In this example, the question is which of 13 crystals that contain arsenic has an effective hole mass of 0.42 mₑ, within 0.01 mₑ. We calculate the effective hole mass for one candidate at a time, using HLE17 in VASP. Before these calculations, the crystal structures had been relaxed with r2SCAN. From earlier calculations we already know the band gap of each candidate. The table lists them.

```
candidate    structure  band gap (eV)
Ga6AsN5           P31m           1.40
Al3In2As3P2        R3m           1.18
Al2GaBiAs2       I-4m2           0.38
Al2GaAs2P        I-4m2           1.96
AlIn2As2P           Cm           0.91
Al3B2As3P2         R3m           0.90
Al3Ga2As4P        Imm2           1.75
Ga2BSbAs2         P3m1           0.84
AlInAsP           P3m1           1.11
Al2GaSbAs2       I-4m2           1.14
Al3Ga2As3P2        R3m           1.68
Al4AsP3           Amm2           2.48
ZnBeSn2As4       I-42m           0.43
```

For crystals that contain arsenic, earlier results show a common pattern: when the band gap is larger, the effective hole mass is mostly larger as well. Let's use that to pick candidates.

1. As a first try, AlInAsP gives 0.23 mₑ.
2. This is too low, so a crystal with a larger band gap is taken next: Al2GaAs2P, with 1.96 eV. It gives 0.29 mₑ.
3. That falls short, so the next candidate is Al4AsP3, with a larger band gap of 2.48 eV. Its result is 0.42 mₑ.

This is the crystal we were looking for, so the search is finished.